We seek the biaxial strain in the (11-20) plane for which the calculated band gap of Al2AsP (R3m) equals 2.56 eV within 0.01 eV. All runs use PBE0 in VASP. The structures used here come from an earlier relaxation with PBEsol. Only the settings 0, +0.5, +1 and +1.5 % can be computed.

At 0 %, the starting point, the result is 2.68 eV. An extreme setting was used first, and the value it produced is above the target. Because no setting lies further out, the search proceeds inward to +1 %, which gives 2.59 eV. A straight line through the last two runs reaches the target at about +1.33 %. The nearest available setting is +1.5 %, which gives 2.55 eV. This is within the tolerance, so the search ends.